## Selecting from crystals that contain germanium by band gap

Of 15 crystals that contain germanium, the aim was to identify one with a band gap of 1.421 eV, to within 0.200 eV. The band gap was obtained with PBE in CP2K, candidate by candidate. Prior to these calculations, LDA had been used to relax the crystal structures.

The mean atomic mass of each candidate was already known and is listed in the following table.

```
candidate    structure  mean atomic mass (u)
SiGeN2O             Cc                 28.95
Si2GeO6           C222                 24.98
Mg2TiGeO6           R3                 26.51
Ti3Co3Si2Ge        P-6                 49.91
ZrTiGe2O6         P4mm                 38.03
TiCo6Si2Ge4      P-6m2                 57.55
Zr3Co3Si2Ge        P-6                 64.36
ZrSiGe2O8         Cmm2                 32.71
Lu2SiGe         Pmn2_1                112.66
Si3GeO8             C2                 23.74
GeSn2N4         P2_1/m                 52.30
Si2GeC            P3m1                 35.20
LaAlGe          I4_1md                 79.51
CaGeO3            Pnma                 32.14
GeO2            P3_121                 34.88
```

Earlier results for crystals that contain germanium showed that those with a higher mean atomic mass mostly had a smaller band gap, and this guided the choice of candidates.

1. The search began with Zr3Co3Si2Ge, which gave 0.000 eV.
2. The result was too low. A candidate with a lower mean atomic mass was therefore chosen, GeSn2N4 at 52.30 u, and it gave 0.891 eV.
3. Based on a linear estimate from the last two results, the target corresponded to a mean atomic mass of about 45.13 u. Next came Ti3Co3Si2Ge, the nearest remaining candidate (49.91 u), which gave 0.000 eV.
4. The calculation for Ti3Co3Si2Ge did not follow the rule of thumb and led away from the target, so the mean atomic mass was not the only factor. Further candidates were then tried. As the result lay below the target, ZrSiGe2O8 was taken next for its lower mean atomic mass of 32.71 u, and it gave 2.517 eV.
5. A straight line through the last two results placed the target at a mean atomic mass of about 40.20 u. Of the remaining candidates, ZrTiGe2O6 came nearest, with 38.03 u, and gave 1.421 eV.

This crystal met the target within the tolerance, which concluded the search after five runs.